Calculations with r2SCANh in VASP, one candidate at a time, should find which of 11 crystals of two elements has a minimum direct gap of 0.96 eV within 0.20 eV. A relaxation with r2SCAN precedes these calculations and supplies the structures. For every candidate, we already know the mean atomic mass, listed here:

| candidate | structure | mean atomic mass (u) |
|---|---|---|
| HfO2 | fluorite | 70.16 |
| CrSi2 | P6_222 | 36.06 |
| V2O5 | Pmmn | 25.98 |
| Mg3Bi2 | P-3m1 | 98.17 |
| Ag2O | Pn-3m | 77.25 |
| HfO2 | P2_1/c | 70.16 |
| BeO | rock salt | 12.51 |
| GaN | wurtzite | 41.87 |
| HfO2 | Pca2_1 | 70.16 |
| Si3N4 | P6_3/m | 20.04 |
| GeO2 | P6_222 | 34.88 |

Earlier results for crystals of two elements show that those with a higher mean atomic mass mostly have a smaller minimum direct gap, and this guides the choice of the next candidate.

We begin with V2O5 and obtain 3.21 eV.

A higher mean atomic mass should bring the value down, so we try GaN (41.87 u) and find 3.04 eV.

Too high, so we pick a crystal with a higher mean atomic mass, namely HfO2 (fluorite) at 70.16 u. It yields 5.17 eV.

Against the rule of thumb, HfO2 (fluorite) takes us further from the target. The mean atomic mass does not decide the outcome alone. A higher mean atomic mass should bring the value down, so we try Mg3Bi2 (98.17 u) and find 0.74 eV.

A lower mean atomic mass should raise the value, so we try Ag2O (77.25 u) and find 0.97 eV.

This value meets the target of 0.96 eV, so the search has found its crystal.